Using PET-MAD-S 1.6 in UPET, we search for the share of Si replaced by Sn that gives Si (diamond) a longitudinal speed of sound of 5.3 km/s, within 0.2 km/s. Only the settings 0, 37.5, 50, 75 and 100 % were available for the calculations.

At 75 %, the first calculation gives 3.9 km/s.

This is too low, but a single point does not show the direction, so we make a second run at 50 %. The result is 4.6 km/s.

Drawing a straight line through the last two results, we expect the target at about 25 %. The nearest setting we can use is 37.5 %. It gives 5.3 km/s.

The result is within the tolerance, so the search is complete after three runs in total.

Below is the full list of runs from this part of the work, in chronological order.

| share replaced (%) | longitudinal speed of sound (km/s) |
|---|---|
| 75 | 3.9 |
| 50 | 4.6 |
| 37.5 | 5.3 |